### Candidates among crystals of space group P6/mmm for a chosen density

Which of 11 crystals of space group P6/mmm has a density of 20.5 g/cm³, to within 0.7 g/cm³? Each candidate is calculated in turn with BLYP in the unnamed code. The table below gives the known mean atomic mass of every candidate.

\begin{tabular}{lr}
\hline
candidate & mean atomic mass (u) \\
\hline
Rh & 103 \\
Sn & 119 \\
B & 11 \\
Mn & 55 \\
Zr & 91 \\
Ca & 40 \\
Re & 186 \\
Sr & 88 \\
Os & 190 \\
Ba & 137 \\
As & 75 \\
\hline
\end{tabular}

In earlier results for crystals of space group P6/mmm, those with a higher mean atomic mass have mostly had a higher density. This trend, which holds for crystals of space group P6/mmm, is used to guide the choice.

The first candidate is Zr, with a density of 6.3 g/cm³. The value is below the target. The next candidate has a higher mean atomic mass: Os, at 190 u, which gives 20.6 g/cm³. The search is complete after two runs, as this is the crystal sought.